### Determination of the strain along [110] under uniaxial stress at which NaBr (rock salt) attains a given volume per atom

Calculations with r2SCAN in GPAW 26.7.0 are used to determine the strain along [110] under uniaxial stress at which the volume per atom of NaBr (rock salt) equals 26.23 Å³, within 0.02 Å³. Calculations can be carried out at the following settings only: -2, -1, 0, +1 and +2 %.

First, the calculation is carried out at -2 %. The result is 26.12 Å³. It is known that stretching a crystal usually gives it more volume. With the current value too low, the setting is therefore moved to 0 %, and 26.36 Å³ is obtained. Drawing a straight line through the two most recent results places the target at about -1.1 %. The calculation is carried out at -1 %, the setting closest to this, giving 26.24 Å³. Since this lies within the tolerance, no further run is needed.